Here we search for the pressure that gives ZnO (wurtzite) a bulk modulus of 163.47 GPa, to within 3.00 GPa. The calculations are done with PBEsol, using Quantum ESPRESSO 7.5. The settings available to us are limited to 0, 4, 8 and 12 GPa, so the search has to stay within these values.

We begin at 12 GPa. This first run gives 198.54 GPa. A value that is too high at an extreme setting narrows the search a good deal: only the settings on one side are left. Following this, we move on to 4 GPa. The calculation gives 164.71 GPa. This is close enough to the target of 163.47 GPa, so the search ends after two runs.